I looked for the volume per atom at which the pressure of GaN (rock salt) hits -1.7 GPa (tolerance 0.9 GPa), using PBE0 in VASP 6.6.1. Runs are only available at 9.311, 9.405, 9.735 and 10.124 Å³.

The first run, at 9.735 Å³, gives -9.3 GPa. A smaller volume means a higher pressure. With the current value too low, that points to 9.405 Å³, and the run there gives -1.4 GPa.

That meets the target of -1.7 GPa within the tolerance, so no further runs are needed. For exactly -1.7 GPa, interpolation gives about 9.4175 Å³.